Calculations with MS2 in VASP are used to identify which of 12 crystals that contain indium reaches a density of states near the Fermi level of 0.36 states/eV per atom, within 0.02 states/eV per atom. The candidates are treated one at a time. Before these calculations, the structures were relaxed with a different method, r2SCAN.

The mean atomic mass is already known for each candidate and is listed in the following table.

| candidate | structure | mean atomic mass (u) |
|---|---|---|
| InNi2Au | F-43m | 107 |
| In2SbN | R3m | 91 |
| GaIn2BiP2 | P3m1 | 95 |
| LuInAu2 | Heusler | 171 |
| InPd2As | Pmn2_1 | 101 |
| In2BSb3 | P-3m1 | 101 |
| In2PN | R3m | 69 |
| In4Ag3 | Amm2 | 112 |
| GaInSbN | Pmc2_1 | 80 |
| InSb | rock salt | 118 |
| InPd2Sb | Pmn2_1 | 112 |
| InSiPb | P6_3/mmc | 117 |

For crystals that contain indium, earlier work suggests a general tendency: where the mean atomic mass is higher, the density of states near the Fermi level is mostly higher as well. The search makes use of this.

Calculated first, InPd2As has a density of states near the Fermi level of 0.28 states/eV per atom.

The last result lies below the target, which points to a crystal with a higher mean atomic mass. In4Ag3, at 112 u, produces 0.35 states/eV per atom.

This crystal is therefore the one sought, and the search ends here.